From a set of 14 crystals of space group C2/m, a crystal with a transverse speed of sound of 1.58 km/s (tolerance 0.09 km/s) is sought. The calculations are carried out with PET-OMAD-S in UPET 0.3.1, for one candidate at a time. Earlier calculations provide the mean nearest-neighbour distance for every candidate, as given in the following table.

```
candidate   mean nearest-neighbour distance (Å)
Cu6Pt                                      2.50
YAlInN3                                    2.14
Ta2NbW2C5                                  2.17
TaNb5C2N4                                  2.17
Li2HF                                      1.99
Ti4Mo3N7                                   2.08
Hf4InAg                                    3.01
BaSr3Li4P4                                 2.74
HfTiN2                                     2.15
Li3In2CoO6                                 2.01
Cd8TeSe7                                   2.79
Y9ScIn2N12                                 2.37
Cu3AuSn4                                   2.59
TaW3Si8                                    2.62
```

For crystals of space group C2/m, previous results show a tendency for the transverse speed of sound to be lower where the mean nearest-neighbour distance is larger. This is used to guide the search.

Calculated first, YAlInN3 gives a transverse speed of sound of 4.01 km/s.

That is too high, so the next candidate has a larger mean nearest-neighbour distance: Cd8TeSe7, at 2.79 Å. It gives 2.01 km/s.

A straight line through the last two results puts the target at a mean nearest-neighbour distance of about 2.93 Å. Among the remaining candidates, Hf4InAg comes nearest, with 3.01 Å, and it gives 1.53 km/s.

This is close enough to the target of 1.58 km/s, and the search concludes with this crystal after three runs.